Biaxial strain in the (001) plane as a route to a target band gap in AlBN2 (P-4m2)

Which biaxial strain in the (001) plane gives AlBN2 (P-4m2) a band gap of 3.182 eV, within 0.006 eV, is determined here by calculations with PBE+D3(BJ) in VASP 6.6.1. Runs could be performed at -1.5, -1, -0.5 and 0 % and at no other settings.

The first run, at 0 %, gives 3.062 eV. With the first run placed at the extreme end of the range and its result too low, the search could only move in one direction. -0.5 % was therefore tried next, giving 3.101 eV. On a straight line through the two latest results, the target falls at about -1.54 %, and the run at -1.5 %, the nearest available setting, gives 3.183 eV. Since this is within the tolerance of the target value, the search was complete after three runs.